I searched 16 crystals of three elements for a volume per atom of 13.451 Å³, allowing 1.000 Å³. The calculations were made with PET-OMat-S in UPET, one candidate after another. For all candidates the mean atomic mass was already available, as follows:

<table>
<tr><th>candidate</th><th>structure</th><th>mean atomic mass (u)</th></tr>
<tr><td>ZrNbB4</td><td>Immm</td><td>37.9</td></tr>
<tr><td>ScHfFe4</td><td>F-43m</td><td>74.5</td></tr>
<tr><td>VRu2N3</td><td>P-6</td><td>49.2</td></tr>
<tr><td>TbYZn4</td><td>P6/mmm</td><td>84.9</td></tr>
<tr><td>LaNi2Si2</td><td>Fmmm</td><td>62.5</td></tr>
<tr><td>Li2ZnGe</td><td>F-43m</td><td>38.0</td></tr>
<tr><td>Sr4Te3S</td><td>Pm-3m</td><td>95.7</td></tr>
<tr><td>AlGa2N3</td><td>R3</td><td>34.7</td></tr>
<tr><td>Ni2PdPt</td><td>R-3m</td><td>104.7</td></tr>
<tr><td>GaIn3Sb4</td><td>Cm</td><td>112.7</td></tr>
<tr><td>Ni3SeO6</td><td>R3</td><td>35.1</td></tr>
<tr><td>K3GaP2</td><td>C2/c</td><td>41.5</td></tr>
<tr><td>TiTaC2</td><td>P4/mmm</td><td>63.2</td></tr>
<tr><td>ZrTa4C5</td><td>C2/m</td><td>87.5</td></tr>
<tr><td>Hf2Ti5N7</td><td>C2/m</td><td>49.6</td></tr>
<tr><td>Al2Co5Pt</td><td>R-3m</td><td>68.0</td></tr>
</table>

Earlier results for crystals of three elements show that those with a higher mean atomic mass mostly have a larger volume per atom. I used this to guide the choice of candidates.

1. I began with TiTaC2, whose volume per atom came out as 10.747 Å³.
2. The result being too low, the next candidate was Al2Co5Pt, which has a higher mean atomic mass (68.0 u). It gave 12.110 Å³.
3. From a linear estimate through the last two results, a mean atomic mass of about 72.7 u would be needed. The nearest candidate left was ScHfFe4, at 74.5 u, giving 14.066 Å³.

That result identifies the crystal I was looking for, and no further candidates were examined.